Calculations with rev-vdW-DF2, run in VASP, were set up to find the strain along [0001] under uniaxial stress at which the density of ScNi6AsP3 (P-6m2) reached 6.82 g/cm³, give or take 0.01 g/cm³. Only a fixed set of settings was available for the simulations: -2.4, -1.2, 0, +1.2 and +2.4 %.

The search began at 0 %, which gave 6.88 g/cm³. With the current value too high, the search drew on a basic fact: stretching a crystal usually lowers its density. Following it, the next run was made at +2.4 % and gave 6.82 g/cm³. With that, the target of 6.82 g/cm³ was met, and the search stopped.